Among 8 crystals of space group Imma that contain gallium, the one with a lattice parameter c of 7.42 Å, within 0.05 Å, was sought. The lattice parameter c was calculated for one candidate at a time at the PET-OMAD-S level with UPET 0.3.1. The following table gives the known mean atomic mass for each candidate.

```
candidate  mean atomic mass (u)
AlGaH6                     12.8
LaGaSe3                    89.1
LuGaSn                    121.1
ZnAlGaO4                   32.3
ScGaN2                     35.7
ScAlGa                     47.2
MgGa2O4                    32.5
MgAlGaO4                   26.4
```

Among crystals of space group Imma that contain gallium, a higher mean atomic mass has been found in earlier results to go mostly with a smaller lattice parameter c, and the selection was guided accordingly.

The calculation for MgAlGaO4, chosen as the first candidate, yielded 8.25 Å. A crystal with a higher mean atomic mass was required, since the result was too high. For ScAlGa, with 47.2 u, the calculation yielded 7.42 Å. A value of 7.42 Å was found for ScAlGa, which meets the target. The search thus required two runs.